### Search over strain along [0001] under uniaxial stress for a target transverse strain in ScAl2GaO6 (P-3m1)

This search looks for the strain along [0001] under uniaxial stress at which ScAl2GaO6 (P-3m1) has a transverse strain of −0.40 %, within 0.08 %. Each run uses r2SCAN in VASP 6.6.1. Runs are available only at -3, -1.5, +1.5 and +3 %.

The search starts at +3 %. The result is −0.67 %. The last result was too low. The next setting was chosen on the side indicated by a known effect. That effect is that a crystal that is stretched in one direction usually shrinks across it. With +1.5 %, the value is −0.36 %. The target is met at +1.5 %, with −0.36 %. The runs, interpolated, reach exactly −0.40 % at about +1.69 %.